Which biaxial strain in the (100) plane brings AlGa2InP4 (Amm2) to the wanted density

You wanted to know at which biaxial strain in the (100) plane AlGa2InP4 (Amm2) has a density of 4.023 g/cm³, to within 0.008 g/cm³. I ran PBEsol in VASP at several settings to find out. Keep in mind that the calculations can only be done at -3, -2, -1 and 0 %.

The run at -1 % came first, with 3.974 g/cm³.

With the current value too low, and given that stretching a crystal usually lowers its density, the sensible next step was -2 %. It produced 4.027 g/cm³. Since that falls inside the tolerance, no further runs were needed. In total it took two runs.